Calculations in CP2K 2026.2 with PBE give the effective electron mass of one candidate at a time. The search covers 10 crystals that contain tin. The target is 0.373 mₑ, within 0.020 mₑ.

From earlier calculations, we already have the minimum direct gap for each candidate:

```json
[
  {"candidate": "CsYSn2O6 (I-42m)", "minimum direct gap (eV)": 0.48},
  {"candidate": "TiGe2SnO6 (Pmm2)", "minimum direct gap (eV)": 2.05},
  {"candidate": "Rb4SnS4 (P-43m)", "minimum direct gap (eV)": 1.76},
  {"candidate": "ZrHf2SnO8 (Amm2)", "minimum direct gap (eV)": 3.00},
  {"candidate": "HfSn3O8 (C2/m)", "minimum direct gap (eV)": 1.39},
  {"candidate": "BaSnP2O8 (C2/m)", "minimum direct gap (eV)": 3.40},
  {"candidate": "ZnSnP2 (I-42d)", "minimum direct gap (eV)": 0.67},
  {"candidate": "SiSn3O8 (R-3)", "minimum direct gap (eV)": 0.69},
  {"candidate": "MgSi2SnO7 (C2)", "minimum direct gap (eV)": 3.00},
  {"candidate": "Sr3Ti2SnO9 (P-3m1)", "minimum direct gap (eV)": 2.60}
]
```

We can use a trend here. Earlier results for crystals that contain tin show that the effective electron mass is mostly larger where the minimum direct gap is larger. This points to the next candidate. First up: BaSnP2O8, with an effective electron mass of 0.702 mₑ. Too high. We move to a smaller minimum direct gap and pick TiGe2SnO6 (2.05 eV). The result is 0.455 mₑ. By a straight line through the last two points, the target needs a minimum direct gap near 1.60 eV. Rb4SnS4 is closest, at 1.76 eV, and gives 0.419 mₑ. Draw a straight line through the last two results. It reaches the target near a minimum direct gap of 1.39 eV. The closest remaining candidate is HfSn3O8 (1.39 eV), which gives 0.246 mₑ. The search ends here without a match. From the results so far and the rule behind the search, the wanted crystal should have a minimum direct gap between 1.39 eV and 1.76 eV. None of the untried candidates falls in that range. The closest result came from Rb4SnS4, at 0.419 mₑ.